At which biaxial strain in the (0001) plane does the strain normal to the plane of AlIn2SbAs2 (P3m1) reach 0.975 %, within 0.100 %? PBEsol calculations in VASP answer this. The entries for this crystal cover -1.6, -0.8, +0.8 and +1.6 % and no other settings.

The first run, at +0.8 %, gives −0.472 %.
The current result is too low, and a crystal that is stretched in a plane usually gets thinner across it. The search therefore moves to −1.6 %. This gives 0.972 %.
This is within the tolerance of the target, and the search ends after two runs.